In this exercise we look for the biaxial strain in the (111) plane at which Si5Ge3 (P-43m) has an in-plane stress of 2.6 GPa, within 0.5 GPa. The calculations are done with Tersoff in LAMMPS. The setting cannot be varied freely here, because results can be obtained at -2.4, -1.2, +1.2 and +2.4 % and at no other values.

Starting at +2.4 %, we find 4.5 GPa. At this stage the value is too high. It is known that more stretching needs more tensile stress, and so the setting −1.2 % should bring the value closer to the target. The run gives −2.5 GPa. A linear estimate from the last two points puts the target at roughly +1.4 %, so the next run is at +1.2 %, the nearest setting we can use. It yields 2.4 GPa. That is close enough to 2.6 GPa to meet the tolerance, and the search is therefore finished.